A crystal among crystals of space group C2/m that contain nitrogen with the target density

To find which of 12 crystals of space group C2/m that contain nitrogen has a density within 0.3 g/cm³ of 10.3 g/cm³, I calculated the candidates in turn with PBEsol, using VASP 6.6.1.

Here are the candidates with their mean atomic mass, which I had beforehand:

```
candidate,mean atomic mass (u)
ZrTi3N4,36
Hf6CN5,96
Y2ScInN4,49
Sc2Al3InN6,31
Zr2N2O,45
ZrTa5N6,90
Hf4TiN5,83
AlIn3N4,53
HfTi2Nb3N6,53
Zr2Hf2CN3,74
Zr2HfTiN4,58
YGaN2,47
```

The choice was guided by earlier results on crystals of space group C2/m that contain nitrogen: those with a higher mean atomic mass mostly also have a higher density.

For ZrTi3N4, my first calculation, I got 6.1 g/cm³. Too low. Next I took Zr2HfTiN4, whose mean atomic mass is higher (58 u), and got 8.7 g/cm³. A straight line through the last two results puts the target at a mean atomic mass of about 72 u. Of the crystals left, Zr2Hf2CN3 comes nearest (74 u), and it gave 10.4 g/cm³. The calculation for Zr2Hf2CN3 gives 10.4 g/cm³, which meets the target. That was after three runs.